Screening of crystals of space group P3_221 by minimum direct gap

Target for this search: a minimum direct gap of 1.892 eV, within 0.100 eV, among 8 crystals of space group P3_221. The candidates are calculated one by one with PBE+D3(BJ) in CP2K 2026.2.

As a guide, the mean atomic mass of each candidate is tabulated below.

| candidate | mean atomic mass (u) |
|---|---|
| AlAsO4 | 27.65 |
| CdSe | 95.69 |
| GeSe2 | 76.86 |
| AlSbO4 | 35.46 |
| AlPO4 | 20.33 |
| HgSe | 139.78 |
| Se | 78.97 |
| GeS2 | 45.58 |

Among crystals of space group P3_221, a higher mean atomic mass has in earlier results mostly gone with a smaller minimum direct gap, and the selection is made accordingly. For CdSe, the first candidate, the calculation gave 0.664 eV. The result falls short of the target. The next candidate is therefore Se, whose mean atomic mass is lower at 78.97 u. Its result was 0.489 eV. The result for Se moved away from the target, contrary to the rule of thumb. The mean atomic mass is evidently not the sole factor. The search continues. As the value is too low, the search moved to a lower mean atomic mass, choosing GeS2 (45.58 u). The calculation gave 1.834 eV. The result matches the target of 1.892 eV, so this is the crystal that was looked for. The search took three runs.